Mg6BiAs3 (R-3m): the biaxial strain in the (0001) plane that gives the wanted in-plane stress

The aim is an in-plane stress of 0.61 GPa for Mg6BiAs3 (R-3m), within 0.10 GPa. The biaxial strain in the (0001) plane required is searched for with PBEsol in VASP. No settings other than -1.5, -0.75, +0.75 and +1.5 % were considered in the runs.

The search is started at -1.5 %, which gives -1.23 GPa. It is known that more stretching needs more tensile stress. As the current value is too low, +0.75 % is run next and gives 0.56 GPa. The target of 0.61 GPa is met within the tolerance, and the search is stopped.